## A screen of crystals of the Cu3Au type that contain gold by Fermi velocity

Our aim was to find a candidate among 9 crystals of the Cu3Au type that contain gold with a Fermi velocity within 0.3 ×10⁵ m/s of 4.3 ×10⁵ m/s. The calculations were done one crystal at a time in SIESTA 5.4.2 with WC. Here are the volumes per atom of all the candidates, as found in earlier calculations.

| candidate | volume per atom (Å³) |
|---|---|
| Cu3Au | 12.855 |
| Ni3Au | 12.120 |
| AgAu3 | 16.979 |
| Ag3Au | 16.774 |
| Fe3Au | 12.988 |
| LiAu3 | 16.013 |
| CuAu3 | 15.847 |
| NiAu3 | 15.543 |
| AuPt3 | 15.674 |

For crystals of the Cu3Au type that contain gold, a larger volume per atom usually goes along with a higher Fermi velocity, based on earlier results. This helped us choose the next candidate.

1. For Ni3Au, our first candidate, we get a Fermi velocity of 2.2 ×10⁵ m/s.
2. That falls short of the target. Moving to a larger volume per atom, we tried Fe3Au at 12.988 Å³, which gives 3.4 ×10⁵ m/s.
3. The result is too low. NiAu3, with a volume per atom of 15.543 Å³, is a candidate with a larger volume per atom, and it gives 4.5 ×10⁵ m/s.

This crystal fits the target of 4.3 ×10⁵ m/s, and the search ends after three runs.